**NiS (NiAs type): biaxial strain in the (0001) plane required for a target volume per atom**

The volume per atom of NiS (NiAs type) is to be brought to 13.15 Å³ (tolerance 0.01 Å³) by varying the biaxial strain in the (0001) plane. Each run uses r2SCAN in VASP. Settings that can be run are limited to -2.25, -1.5, -0.75 and 0 %.

Starting at -2.25 %, the result is 12.85 Å³. The value is too low. Stretching a crystal usually gives it more volume, so the search moves to -0.75 %, which gives 13.04 Å³. A straight line through the last two runs reaches the target at about +0.12 %. Nearest available setting 0 %: 13.14 Å³. The target was 13.15 Å³, and this result is within tolerance. Done.

Below is a list of each run from first to last.

| strain (%) | volume per atom (Å³) |
|---|---|
| -2.25 | 12.85 |
| -0.75 | 13.04 |
| 0 | 13.14 |